## On the biaxial strain in the (001) plane at which SrZrO3 (Cmcm) attains a set band gap

Target: a band gap of 3.457 eV for SrZrO3 (Cmcm), within 0.009 eV, reached by adjusting the biaxial strain in the (001) plane. Each run is a PBEsol calculation in Quantum ESPRESSO 7.5. Runs can be performed at the following settings only: -2.25, -1.5, -0.75 and 0 %.

The first run is made at 0 %. Result: 3.550 eV. An extreme setting was used first and produced a result above the target. Only one side of the range is left to search. −0.75 % gave 3.514 eV. A straight line through the last two runs reaches the target at about −1.94 %. The nearest available setting, −2.25 %, gives 3.428 eV. A linear estimate from the last two runs puts the target near −1.74 %. The closest setting available is −1.5 %, which gives 3.474 eV. The search ends without a match. Between −2.25 % and −1.5 %, which are adjacent settings, the target of 3.457 eV is crossed, but neither result is within the tolerance. Closest: −1.5 %, giving 3.474 eV. By linear interpolation, the target would be reached at about −1.78 %.